Mean nearest-neighbour distance of MnRhGe (P-62m) as a function of strain along [1-100] under uniaxial stress

For MnRhGe (P-62m), the strain along [1-100] under uniaxial stress is to be found at which the mean nearest-neighbour distance equals 2.5198 Å to within 0.0010 Å. The question is answered by calculations with SevenNet-l3i5, using SevenNet. No settings other than -3, -2, -1 and 0 % were considered in the calculations.

The search is started at 0 %, where 2.5346 Å is obtained. The next run used -1 %, which gave 2.5272 Å. This setting was chosen on the side indicated by physics, since stretching a crystal usually moves its atoms apart and the preceding value was too high. The target is estimated at about -2.0 % by a straight line through the two latest runs. The nearest setting that can be used is -2 %, and it gives 2.5194 Å. The deviation from the target is within the tolerance. The search was therefore closed.